Target for this search: a mean nearest-neighbour distance of 2.688 Å for Mg6ZnCdSe8 (Cmmm), within 0.001 Å, set by choosing the biaxial strain in the (100) plane. The runs are done with LDA in VASP 6.6.1. At present, the calculations can be carried out at -1, -0.5, 0, +0.5 and +1 % only.

The first run, at -1 %, gives 2.665 Å. So far the result is too low. It is known that stretching a crystal usually moves its atoms apart. Following this, the search moves to -0.5 % and obtains 2.674 Å. A straight line through the last two runs reaches the target at about +0.28 %. The nearest available setting is +0.5 %, which gives 2.684 Å. The linear estimate through the last two points is about +0.90 %. At +1 %, the nearest setting available, the result is 2.688 Å. Being within the tolerance, this result concludes the search.

Below, the runs described in this report are given in the order in which they were performed.

```
strain (%),mean nearest-neighbour distance (Å)
-1,2.665
-0.5,2.674
0.5,2.684
1,2.688
```